# A target band gap among crystals that contain calcium

Using GPAW 26.7.0 with PBE, the workflow calculates the band gap of 11 crystals that contain calcium one by one until it finds a value of 7.61 eV, within 0.20 eV. Before these calculations, the crystal structures had been relaxed with a different method, LDA.

The mean atomic mass of every candidate is already known and is listed in the table below.

| candidate | structure | mean atomic mass (u) |
|---|---|---|
| CaF2 | fluorite | 26.0 |
| Ca4SiIBr3 | P-43m | 61.7 |
| Ca2ZrTiS2O4 | I4mm | 34.7 |
| CaNbSO2 | P4/mmm | 39.4 |
| SrCaRu2O6 | Imm2 | 42.6 |
| Sr2CaTa3O9 | Cmmm | 60.1 |
| Sr2CaTi3O9 | Cmmm | 33.5 |
| CaPt3PbO8 | R3m | 73.9 |
| Ca2TaAlO6 | I4/m | 38.4 |
| Ca2ZrPbO6 | P4/mmm | 47.5 |
| CaCdSn2O4 | Pm | 56.7 |

Among crystals that contain calcium, earlier results show that those with a higher mean atomic mass mostly have a smaller band gap. This guides the choice of the next candidate.

Beginning with Sr2CaTi3O9, the workflow obtains a band gap of 1.97 eV.

With the last result too low, CaF2 is chosen next for its lower mean atomic mass of 26.0 u. Its calculation gives 7.70 eV.

This crystal satisfies the target within the tolerance, which ends the search after two runs.